Of 15 crystals that contain aluminium, which reaches a formation energy of 0.2461 eV/atom (tolerance 0.0500 eV/atom)? Each candidate is calculated in turn with PET-OMat-S in UPET 0.3.1. Earlier calculations give the following mean nearest-neighbour distance for the candidates.

```
candidate,mean nearest-neighbour distance (Å)
Al3Sn (I4/mmm),3.032
Al3In2N5 (R3m),1.946
Al2In5Sb2N5 (R3m),2.166
YScAlGaN4 (Pm),1.988
LiAlSe2 (R3m),2.380
Al2InBi3 (P6/mmm),3.066
AlSn3N (Pm-3m),2.584
AlCd2AgS4 (I-42m),2.389
Al2Ga2As3P (Cm),2.435
Al8FeRuOs2 (Pm),2.567
Na2Al2SiGe (P4mm),2.775
AlIn2As3 (I-4m2),2.587
AlGaIrRu (P4mm),2.600
AlNiCu2 (F-43m),2.495
ZnBe2Al2Cu (Pm),2.312
```

Guide for the search: in crystals that contain aluminium, earlier results pair a larger mean nearest-neighbour distance mostly with a higher formation energy.

Run 1: Al2In5Sb2N5. Result −0.0606 eV/atom. Since the value is below the target, LiAlSe2 follows, with its larger mean nearest-neighbour distance of 2.380 Å. It gives −0.9789 eV/atom. The value for LiAlSe2 went the wrong way. The mean nearest-neighbour distance is evidently not the only factor. A larger mean nearest-neighbour distance should raise the result. Candidate Al2InBi3 (3.066 Å) gives 0.2168 eV/atom. That matches the target within tolerance. The search ends with this crystal.